### On the strain along [111] under uniaxial stress needed for a given density in AlNi3 (Cu3Au type)

For AlNi3 (Cu3Au type), the aim is a density of 7.680 g/cm³, within 0.007 g/cm³, and the strain along [111] under uniaxial stress needed for it is sought through calculations with EAM in LAMMPS. Runs could be performed at -1.6, -0.8, 0, +0.8 and +1.6 % and at no other settings.

To begin with, a run at 0 % gives 7.645 g/cm³. Here the value was too low, and stretching a crystal usually lowers its density. The next setting chosen on that basis was -0.8 %, giving 7.679 g/cm³. The result falls within the tolerance, which concluded the search.